Which shear strain between [100] and [001] brings the minimum direct gap of Cd8Se7S (Pm) to 0.771 eV, within 0.005 eV? PBE calculations in SIESTA 5.4.2 give the answer. Relaxation of the structures was done earlier with PBEsol, not with the method used here. Settings are limited to 0, +2.25, +4.5 and +6.75 %.

The search starts at 0 %, which gives 0.821 eV. Because the first run already sits at the end of the available range and its result is too high, the search continues on the one remaining side with +4.5 %, which yields 0.773 eV. That is close enough to the target of 0.771 eV, and the search stops after two runs.